Searching sheets that contain tungsten for a wanted electron affinity

We have 11 sheets that contain tungsten. We want one whose electron affinity is 4.55 eV, give or take 0.02 eV. The electron affinity comes from LDA calculations in GPAW 26.7.0, one crystal after another. Before these calculations, the structures had been relaxed with PBE+D3(BJ).

Here is the band gap for each candidate, taken from earlier calculations.

```
candidate          form  band gap (eV)
WMo2Se2S4  single layer          1.715
W2TeSe3        2 layers          0.978
WMoSe4         3 layers          0.907
Au2WS4         3 layers          0.743
WMoTeSe3       2 layers          1.139
WMoS4          3 layers          0.932
WSe2           2 layers          1.244
WMoO4          2 layers          0.938
WS2            5 layers          0.917
W2MoS6     single layer          1.851
W3MoS8     single layer          1.814
```

Among sheets that contain tungsten, earlier results link band gap and electron affinity: those with a larger band gap mostly have a smaller electron affinity. This helps us pick. First candidate: WMo2Se2S4. Result: 4.16 eV. Since the result is too low, we choose a crystal with a smaller band gap. This is WMoTeSe3, at 1.139 eV. Its result is 4.33 eV. Below the target. Next candidate: W2TeSe3, with a smaller band gap of 0.978 eV. Result: 3.63 eV. For W2TeSe3, the value moved the wrong way. The band gap alone does not decide the result. We continue. Since the result is too low, we choose a crystal with a smaller band gap. This is Au2WS4, at 0.743 eV. Its result is 4.55 eV. This crystal meets the target of 4.55 eV. The search ends after four runs.